The task is to locate the biaxial strain in the (110) plane for which the density of CsI (CsCl type) equals 4.368 g/cm³, with a tolerance of 0.010 g/cm³. All runs use PBE in VASP. Runs can be carried out at -3.6, -2.4, -1.2 and 0 %, and at no other settings.

A first calculation is made at 0 % and gives 4.236 g/cm³.

It is known that stretching a crystal usually lowers its density. With the current value too low, the search therefore continues at -2.4 %, where the result is 4.366 g/cm³. That value is acceptable, and the search is complete.